For Ta (bcc), find the shear strain between [001] and [110] that gives a Fermi velocity of 5.64 ×10⁵ m/s, within 0.01 ×10⁵ m/s. Method BEEF-vdW, program VASP 6.6.1. The settings are limited to 0, +1.12, +2.25 and +3.38 %.

The first setting, 0 %, gives 5.73 ×10⁵ m/s. Too high at the first run, which used the outermost setting. The next run therefore uses +2.25 % and gives 5.68 ×10⁵ m/s. By a linear estimate the target lies at about +4.0 %. Next run at +3.38 %, the nearest setting: 5.64 ×10⁵ m/s. This is within tolerance, and the search ends after three runs.